This section looks at the lattice parameter a of HfAu2 (I4/mmm). We look for the pressure where it equals 3.58 Å, within 0.01 Å. All runs use MACE-MPA-0 in MACE. Only the following settings are possible for the runs: 0, 2, 4 and 8 GPa.

At 0 GPa, the first run gives 3.60 Å.

It is known that pressure usually shortens the lattice parameters. The current value is too high, so the next setting was 4 GPa. This run gave 3.56 Å.

A linear estimate from the last two runs gives about 2.0 GPa. The closest setting we have is 2 GPa. The run there gives 3.58 Å.

So the target of 3.58 Å is met within the tolerance. It took three runs.